### Finding the biaxial strain in the (11-20) plane that gives AlIn3O6 (R3) a target mean nearest-neighbour distance

Search for AlIn3O6 (R3): at what biaxial strain in the (11-20) plane is the mean nearest-neighbour distance equal to 1.9924 Å, within 0.0010 Å? Each run is a SevenNet-l3i5 calculation in SevenNet. Runs are available only at -2.4, -1.6, -0.8 and 0 %.

Starting at 0 % gives 2.0158 Å.

The value so far is too high. Since stretching a crystal usually moves its atoms apart, the next setting is −0.8 %. It gives 2.0077 Å.

The last two runs, joined by a straight line, point to about −2.31 %. The closest available setting is −2.4 %, which gives 1.9918 Å.

This is within the tolerance. The search ends.